Which of 9 crystals that contain phosphorus has a density of states near the Fermi level of 0.85 states/eV per atom, within 0.02 states/eV per atom? To answer this, the density of states near the Fermi level was calculated one candidate at a time using r2SCAN in VASP. For the structures, I used geometries that had been relaxed earlier with PBE+D3(BJ).

The following table gives the mean atomic mass of each candidate, which was known before the search.

```
candidate	structure	mean atomic mass (u)
ZrMoPBr	Pmm2	74.5
AlB3P2N2	P3m1	18.7
WPBr	P-6m2	98.2
Ta2AsPS6	Cm	66.0
NbPC2	P6_3mc	37.0
Ga2PN	P-6m2	46.1
AlPN2	P-6m2	21.5
NbSbP2Cl2	P3m1	57.9
ZrMoPI	Pmm2	86.3
```

Among crystals that contain phosphorus, previous results suggest that when the mean atomic mass is higher, the density of states near the Fermi level is mostly higher too, so this relation was used to select candidates. The first calculation was done for NbPC2, and the result is 0.66 states/eV per atom. The value is below the target, so the search moves to a candidate with a higher mean atomic mass. This is NbSbP2Cl2, whose mean atomic mass is 57.9 u, and it gives 0.49 states/eV per atom. Against the rule of thumb, NbSbP2Cl2 moved the result further from the target, which shows that the mean atomic mass alone does not decide the outcome, and the search goes on. Since the result is too low, I chose a crystal with a higher mean atomic mass next, namely ZrMoPI (86.3 u), and it gives 0.48 states/eV per atom. The value for ZrMoPI moved away from the target instead of toward it, so the mean atomic mass is not the whole story, and further candidates were tried. Because the last result is too low, WPBr was taken next, as its mean atomic mass of 98.2 u is higher, and the calculation gives 0.84 states/eV per atom. As this falls within the allowed deviation from 0.85 states/eV per atom, this crystal is the one that was sought, and the search stopped here.